**Finding the strain along [110] under uniaxial stress that gives MoSiGe (I4mm) the wanted volume per atom**

To find the strain along [110] under uniaxial stress that gives MoSiGe (I4mm) a volume per atom of 14.95 Å³ (within 0.02 Å³), I ran VASP 6.6.1 with PBE at several settings. We can only run it at 0, +1.5, +3 and +4.5 %.

First I tried +1.5 %. The result was 14.64 Å³. We are too low at this point. It is known that stretching a crystal usually gives it more volume. That points to +3 %, which gives 14.80 Å³. Drawing a straight line through the last two points gives about +4.4 %. The closest I could run was +4.5 %, which gave 14.96 Å³. This lies within the tolerance of the target. The search took three runs.